At which share of Se replaced by S does the mean nearest-neighbour distance of Mg3ZnSe4 (Cm) reach 2.4308 Å, within 0.0060 Å? I ran PBE calculations in VASP to find out. The runs are limited to the following settings: 0, 25, 50, 75 and 100 %.

The first calculation, at 50 %, gives 2.4553 Å. That's too high, and one run doesn't show which way to go, so the next is at 100 %. It gives 2.4117 Å. A linear estimate gives about 78 %. The closest available setting is 75 %, with 2.4286 Å. That is within the tolerance, so the search stops here.